The target is a density of 7.074 g/cm³ for FeB (Pnma), with a tolerance of 0.009 g/cm³. The setting to be varied is the biaxial strain in the (001) plane. All runs use PBE in GPAW. The choice of setting is limited. A run can be made at -2.25, -1.5, -0.75 and 0 % only.

We begin at 0 %. The result is 6.891 g/cm³. The current value is too low. We recall that stretching a crystal usually lowers its density. This points to -0.75 % as the next setting, and the calculation gives 6.953 g/cm³. A linear estimate from the last two results points to about -2.21 %. We take the closest setting, -2.25 %, and obtain 7.073 g/cm³. This lies within the tolerance of the target, so the search ends.